We seek a crystal among 10 crystals of three elements with a formation energy of -0.56 eV/atom, within 0.09 eV/atom. The formation energy is computed for one candidate at a time. The calculations use MACE-MPA-0+D3(BJ) in MACE 0.3.16.

The volume per atom of every candidate is known from earlier calculations. It is shown below.

| candidate | volume per atom (Å³) |
|---|---|
| Mg5ZnO6 (Cmmm) | 9.437 |
| Mg3SeS2 (P3m1) | 23.712 |
| CoIrSi2 (P2_1) | 11.794 |
| GaAl3As4 (Cc) | 22.806 |
| W2SeS3 (P-3m1) | 18.485 |
| InAgS2 (P-4m2) | 24.288 |
| In4Se3S (Pm) | 29.422 |
| ZrHf3S8 (P2/m) | 21.683 |
| CdHg3Br8 (Pmm2) | 33.318 |
| Sr3SO2 (P-3m1) | 20.063 |

We limit the rule to crystals of three elements. For these, earlier results show that a larger volume per atom mostly means a higher formation energy. The next candidate is chosen accordingly.

The first candidate is CoIrSi2. Its formation energy comes out as -0.72 eV/atom.

The result lies below the target. So we move to a larger volume per atom. W2SeS3, with 18.485 Å³, gives -0.86 eV/atom.

W2SeS3 breaks the rule of thumb. Its result moved away from the target. The volume per atom does not settle the matter alone. We keep searching. Since the result falls short of the target, the next choice is ZrHf3S8, whose volume per atom of 21.683 Å³ is larger. It yields -1.69 eV/atom.

This result of ZrHf3S8 runs against the guide. So the volume per atom is not the only thing that counts. We go on with the search. Since the result was too low, we chose In4Se3S, with a larger volume per atom (29.422 Å³). Its result was -0.52 eV/atom.

The result meets -0.56 eV/atom. So this crystal is the answer.